**Screening crystals of space group P3m1 for a target volume per atom**

The search covers 16 crystals of space group P3m1. The target is a volume per atom of 28.736 Å³ with a tolerance of 0.500 Å³, and each candidate is calculated singly with LDA in CP2K 2026.2.

The candidates and their known mean atomic masses are listed below.

```
candidate	mean atomic mass (u)
AlSb2PTe5	104
Ge2SeS3	53
Al2GaAsP2	43
Ga5InN6	46
CuBiSbCl	107
Ge2SnTe2Se	100
Ga3InAs2P2	67
SnPbSeC	104
Al5GaAs6	55
Si3Sn3C2	58
TiMoTe3S	93
SiSnSbN	71
Al4As3P	45
CoNiSbI	92
Al3Ga3Sb2N4	49
TiSnSe4	80
```

Among crystals of space group P3m1, the mean atomic mass and the volume per atom mostly rise together, according to earlier results. The search uses this relation.

Ge2SeS3 is calculated first. The result is 19.175 Å³. The target lies above this value. The next crystal should have a higher mean atomic mass, and AlSb2PTe5, at 104 u, is chosen. Its result is 27.578 Å³. Too low a value calls for a higher mean atomic mass. The candidate CuBiSbCl, with 107 u, is calculated next and gives 28.435 Å³. It meets the target of 28.736 Å³ within the tolerance. The search ends after three runs.